The question is which of 10 crystals with the rock-salt structure has a mean nearest-neighbour distance of 3.28 Å to within 0.05 Å. The mean nearest-neighbour distance is obtained candidate by candidate from optB88-vdW calculations in VASP 6.6.1. The mean atomic mass is already known for every candidate and is listed below:

```
candidate,mean atomic mass (u)
LaBi,174
ZrC,52
TiN,31
CdS,72
TlI,166
ZrN,53
HfN,96
LaSb,130
InAs,95
TiC,30
```

To decide which candidate to try, we rely on earlier results for crystals with the rock-salt structure, in which those with a higher mean atomic mass mostly also have a larger mean nearest-neighbour distance.

Beginning with ZrC, we find a mean nearest-neighbour distance of 2.36 Å. The result is too low, so we pick TlI, which has a higher mean atomic mass of 166 u. Its calculation gives 3.51 Å. Drawing a straight line through the last two results, we expect the target near a mean atomic mass of 143 u. The closest remaining candidate is LaSb (130 u), which yields 3.27 Å. This is the crystal we were looking for, so the search ends here after three runs.